## Formation energy across crystals of space group P2/c: locating a target value

The search covers 14 crystals of space group P2/c, looking for a formation energy of -2.9427 eV/atom with a tolerance of 0.1000 eV/atom. Each candidate is calculated separately with MACE-MPA-0 in MACE 0.3.16. For each candidate, the mean nearest-neighbour distance is known from earlier calculations and appears in the following table.

```
candidate  mean nearest-neighbour distance (Å)
ZrNiSi4                                   2.30
GeSnO4                                    1.93
SrLaSi4                                   2.62
NbInO4                                    1.99
NbMoAs4                                   2.58
YNbO4                                     1.99
GdTaO4                                    2.00
LuTaO4                                    1.98
TiNiSi4                                   2.36
SiGeO4                                    1.80
ZrSiO4                                    1.81
MgZnPbN2                                  2.22
HfNiSi4                                   2.32
LiAuTe4                                   2.74
```

The choice is guided by earlier results for crystals of space group P2/c: in these, a larger mean nearest-neighbour distance mostly comes with a higher formation energy.

The first candidate is NbInO4, with a formation energy of -2.3477 eV/atom. With the result above the target, the search moves to a smaller mean nearest-neighbour distance and takes ZrSiO4 (1.81 Å), which gives -3.0034 eV/atom. ZrSiO4 meets the target with -3.0034 eV/atom, after two runs.